## Screening crystals that contain carbon for a desired minimum direct gap

This section searches 8 crystals that contain carbon for one whose minimum direct gap equals 10.06 eV, allowing a deviation of 0.20 eV. Each candidate is calculated separately in GPAW with PBE0@PBE. The crystal structures used in these calculations had previously been relaxed with LDA. The table below gives the mean atomic mass of the candidates, known before the search begins.

```json
[
  {"candidate": "SnC", "structure": "wurtzite", "mean atomic mass (u)": 65},
  {"candidate": "GeC", "structure": "R-3m", "mean atomic mass (u)": 42},
  {"candidate": "CO2", "structure": "P4_12_12", "mean atomic mass (u)": 15},
  {"candidate": "Si2CO6", "structure": "C2", "mean atomic mass (u)": 18},
  {"candidate": "GeC", "structure": "P6_3mc", "mean atomic mass (u)": 42},
  {"candidate": "SiC", "structure": "zinc blende", "mean atomic mass (u)": 20},
  {"candidate": "SiC", "structure": "R-3m", "mean atomic mass (u)": 20},
  {"candidate": "SnC3O8", "structure": "C2/m", "mean atomic mass (u)": 24}
]
```

As earlier results for crystals that contain carbon show, those with a higher mean atomic mass mostly have a smaller minimum direct gap, and this relationship informs the order in which candidates are examined.

For SiC (R-3m), the first crystal considered, the minimum direct gap comes out as 3.27 eV.

To raise the result, a candidate with a lower mean atomic mass is selected, namely CO2 (15 u). It yields 10.02 eV.

The result matches the target of 10.06 eV within the tolerance, so this crystal is identified as the one sought.